### Finding one of the crystals that contain indium with the wanted band gap

We have been working through 13 crystals that contain indium to find one with a band gap of 1.39 eV, within 0.10 eV, by calculating the band gap of each candidate in turn with r2SCAN in GPAW 26.7.0. Before these calculations, the crystal structures had been relaxed with PBE. We started from the known mean atomic mass of all candidates, given in the table below.

<table>
<tr><th>candidate</th><th>structure</th><th>mean atomic mass (u)</th></tr>
<tr><td>CsHf2InO6</td><td>P4/mmm</td><td>70.07</td></tr>
<tr><td>Ga3InSb2As2</td><td>Cmm2</td><td>89.67</td></tr>
<tr><td>GaInAsN</td><td>R3m</td><td>68.37</td></tr>
<tr><td>GaIn3S6</td><td>R3</td><td>60.65</td></tr>
<tr><td>Al3Ga2InN6</td><td>Cm</td><td>34.94</td></tr>
<tr><td>InB3N4</td><td>P-43m</td><td>25.41</td></tr>
<tr><td>Ga2In2SbN3</td><td>Amm2</td><td>66.61</td></tr>
<tr><td>InAuTe2</td><td>R3m</td><td>141.75</td></tr>
<tr><td>Y2GaInO6</td><td>P-6m2</td><td>45.83</td></tr>
<tr><td>LiIn2Cu3</td><td>P-3m1</td><td>71.20</td></tr>
<tr><td>HfIn2GeO7</td><td>Cm</td><td>53.89</td></tr>
<tr><td>In2CdO4</td><td>spinel</td><td>58.01</td></tr>
<tr><td>In2Cu2Te2SeS</td><td>P1</td><td>90.37</td></tr>
</table>

Among crystals that contain indium, a higher mean atomic mass has generally gone together with a smaller band gap in earlier results, so the search was steered accordingly.

We began with Ga2In2SbN3 and obtained a band gap of 0.00 eV. This is too low, so we turned next to a crystal with a lower mean atomic mass, namely Al3Ga2InN6, whose mean atomic mass is 34.94 u. It gave 2.43 eV. Drawing a straight line through the two most recent results points to a mean atomic mass of roughly 48.49 u. Among the candidates left, Y2GaInO6 lies closest, at 45.83 u, and its calculation returned 2.66 eV. Contrary to the trend we had relied on, Y2GaInO6 moved the result away from the target, which tells us that more than the mean atomic mass is at work. We went on with the search. With the value above the target, we moved to GaIn3S6, whose mean atomic mass of 60.65 u is higher, and found 0.69 eV. A straight line through the last two results puts the target at a mean atomic mass of about 55.38 u. Of the remaining candidates, HfIn2GeO7 comes nearest with 53.89 u, and it gave 2.94 eV. The result was too high. We therefore chose a candidate with a higher mean atomic mass, In2CdO4 with 58.01 u, and obtained 1.38 eV. That matches the target of 1.39 eV, and the search was complete.